## Films with (0001) faces: looking for a suitable ionisation energy

To find a crystal with an ionisation energy of 3.81 eV (within 0.20 eV) among 10 films with (0001) faces, I ran SCAN calculations in VASP, one candidate after another. These calculations start from structures relaxed earlier with PBEsol.

Earlier calculations already give us the band gap for every candidate, listed here:

| candidate | crystal structure | film | band gap (eV) |
|---|---|---|---|
| SnO2(0001) | P3_221 | 8.3 Å | 2.168 |
| Si3N4(0001) | P6_3/m | 5.8 Å | 2.655 |
| Ge3N4(0001) | P6_3/m | 7.7 Å | 1.092 |
| AlCoO3(0001) | R-3 | 8.6 Å | 2.482 |
| MgSnO3(0001) | R-3 | 18.8 Å | 3.467 |
| CaMg2Bi2(0001) | P-3m1 | 22.8 Å | 0.808 |
| ScAl3O6(0001) | – | 9 Å, Sc at the surface | 2.247 |
| Al2O3(0001) | – | 9 Å, Al at the surface | 5.597 |
| Al3InO6(0001) | – | 9 Å, In at the surface | 2.392 |
| Li3Bi(0001) | P6_3/mmc | 8.5 Å | 1.151 |

I chose candidates with one trend in mind: in earlier results for films with (0001) faces, those with a larger band gap tend to have a higher ionisation energy.

The first candidate was Al2O3(0001), with an ionisation energy of 7.00 eV.

Since the result is above the target, I picked MgSnO3(0001), whose band gap is smaller, at 3.467 eV. It came out at 6.50 eV.

With the result too high, I turned to Ge3N4(0001), which has a smaller band gap (1.092 eV), and obtained 6.21 eV.

Too high, so I moved to a crystal with a smaller band gap, namely CaMg2Bi2(0001) (0.808 eV), which gave 3.82 eV.

This crystal fits the target, so no further candidates needed checking.